The volume per atom of 10 crystals that contain germanium is calculated one by one with PBEsol in VASP 6.6.1 until one comes within 0.7 Å³ of 14.5 Å³. The table below gives the known mean atomic mass of each candidate.

```
candidate	structure	mean atomic mass (u)
VCoGe	half-Heusler	60.84
Rb2GeSe3	C2/m	80.08
NiPtSiGe	Pmc2_1	88.62
HfCd2GeO6	R3	57.19
Ba2HfGeO6	P4/mmm	62.18
ScAuGe	half-Heusler	104.85
Ge3Sn3P8	P-6	58.70
CoNi2Ge6	Immm	68.01
Ge2BiSb3Te8	Pm	124.31
NiRu2SiGe2	P3m1	72.36
```

The search is guided by earlier results for crystals that contain germanium, in which those with a higher mean atomic mass mostly also have a larger volume per atom.

The first candidate is Rb2GeSe3, and its volume per atom comes out as 33.9 Å³. The result is too high. Turning to a lower mean atomic mass, the next candidate is HfCd2GeO6 (57.19 u), which gives 11.4 Å³. The last two results, joined by a straight line, point to a mean atomic mass of about 60.34 u. Running VCoGe (60.84 u), the nearest remaining, gives 13.5 Å³. The result is too low. Turning to a higher mean atomic mass, the next candidate is Ba2HfGeO6 (62.18 u), which gives 13.1 Å³. The rule of thumb does not hold for Ba2HfGeO6, whose result moved away from the target. Other factors besides the mean atomic mass play a part, and the search goes on. With the value too low, a candidate with a higher mean atomic mass follows. CoNi2Ge6, whose mean atomic mass is 68.01 u, gives 14.9 Å³. With this, the search has found the crystal it was looking for after five runs.